Search over biaxial strain in the (001) plane for the target minimum direct gap of ZrHfO4 (P-4m2)

This search looks for the biaxial strain in the (001) plane at which the minimum direct gap of ZrHfO4 (P-4m2) comes to 7.612 eV, within 0.030 eV, using GLLB-SC in GPAW 26.7.0. A relaxation with PBE precedes these calculations and supplies the crystal structures. Only the settings -1, 0, +1 and +2 % are available for runs.

We start at +1 % and obtain 7.261 eV.

Too low, and with only one run the right direction is unclear, so we probe -1 %, which returns 7.620 eV.

This value falls within the tolerance, and the search concludes.